The question here is at which pressure the density of Al7GaN8 (P3m1) comes to 3.60 g/cm³, to within 0.01 g/cm³. Calculations with PBE in VASP are used to find it. For this question, results are available only for 0, 1.5, 3 and 4.5 GPa.

A first run at 3 GPa gives a value of 3.63 g/cm³.

The result is too high. Physics helps with the next choice here: pressure raises the density. Following this, we move to 1.5 GPa, which gives 3.60 g/cm³. That lies close enough to the target of 3.60 g/cm³, and the search is complete after two runs.